Locating the target maximum zone-centre phonon frequency without LO shift in a screen of crystals that contain yttrium

The task is to find, among 11 crystals that contain yttrium, one with a maximum zone-centre phonon frequency without LO shift of 680.53 cm⁻¹ within 20.00 cm⁻¹. The maximum zone-centre phonon frequency without LO shift is calculated with MACE-MPA-0 in MACE, candidate by candidate. The table lists the mean nearest-neighbour distance of each candidate as obtained in earlier calculations.

<table>
<tr><th>candidate</th><th>mean nearest-neighbour distance (Å)</th></tr>
<tr><td>YScTa2O8 (C2)</td><td>1.97</td></tr>
<tr><td>RbYTeO (Pmm2)</td><td>2.59</td></tr>
<tr><td>YScInN3 (I4mm)</td><td>2.27</td></tr>
<tr><td>YSc2AlO6 (P-6m2)</td><td>2.03</td></tr>
<tr><td>YScTa2O8 (P2)</td><td>1.98</td></tr>
<tr><td>LaYNb2O8 (C2)</td><td>1.99</td></tr>
<tr><td>Y2TiCoO6 (P4/mmm)</td><td>2.05</td></tr>
<tr><td>Y5Al3O12 (P-1)</td><td>2.00</td></tr>
<tr><td>YGe3H3O6 (R3m)</td><td>1.42</td></tr>
<tr><td>Y3InN (Pm-3m)</td><td>2.62</td></tr>
<tr><td>Y4InN5 (R-3m)</td><td>2.43</td></tr>
</table>

Among crystals that contain yttrium, a larger mean nearest-neighbour distance has mostly gone with a lower maximum zone-centre phonon frequency without LO shift in earlier results, and the choice follows this. The first candidate is YScInN3, with a maximum zone-centre phonon frequency without LO shift of 562.81 cm⁻¹. This is too low, so next is a crystal with a smaller mean nearest-neighbour distance: Y2TiCoO6, with 2.05 Å. It gives 677.91 cm⁻¹. This is the crystal that was looked for, and the search ends.